Finding the share of Si replaced by Ge at which Si (diamond) reaches a target mean nearest-neighbour distance

The aim of this part is to find the share of Si replaced by Ge at which the mean nearest-neighbour distance of Si (diamond) reaches 2.463 Å, to within 0.006 Å, using PBE calculations in GPAW. Only the settings 0, 25, 50, 87.5 and 100 % were available for the runs.

The search begins at 100 %, where the result is 2.498 Å.
Run one used an end setting and came out too high. That leaves settings on one side only. Next is 50 %, which gives 2.430 Å.
The last two runs give a straight line that meets the target at roughly 74 %, and the run at the closest available setting, 87.5 %, gives 2.465 Å.
This meets the target of 2.463 Å within the tolerance, which brought the search to an end.